Looking through crystals of space group Imm2 to match a required minimum direct gap

The question was which of 12 crystals of space group Imm2 would reach a minimum direct gap of 0.78 eV, to within 0.08 eV. To answer it, the minimum direct gap was calculated for one candidate after another with PBEsol, using Quantum ESPRESSO.

The following table lists the candidates with their mean atomic mass, which did not need to be calculated.

\begin{tabular}{lr}
\hline
candidate & mean atomic mass (u) \\
\hline
Sc2Al2GaN5 & 28.36 \\
LaYAl2O6 & 37.78 \\
Al4GaP5 & 33.25 \\
Al3GaInSb5 & 87.43 \\
Ga3Sb2P & 80.61 \\
GaIn4P5 & 68.39 \\
MgZn2Cd2Te5 & 101.79 \\
ZnCd2Te3 & 112.17 \\
Sr2Ca2Sb2O & 73.56 \\
BaSrPdO3 & 63.23 \\
Si3Ge3N8 & 29.59 \\
YGaInN3 & 52.58 \\
\hline
\end{tabular}

Among crystals of space group Imm2, a higher mean atomic mass had mostly come with a smaller minimum direct gap in earlier results, so this trend was followed when picking candidates.

I started with GaIn4P5, which gave 0.66 eV. Because the result was too low, the search turned to a lower mean atomic mass. BaSrPdO3, with a mean atomic mass of 63.23 u, gave 0.65 eV. The result for BaSrPdO3 did not follow the rule of thumb and moved away from the target. Other factors besides the mean atomic mass must have played a part, and the search went on. To bring the value up, a candidate with a lower mean atomic mass was needed. The choice was YGaInN3, at 52.58 u, and its result was 0.78 eV. Since this was close enough to 0.78 eV, this crystal was the one looked for and the search ended after three runs.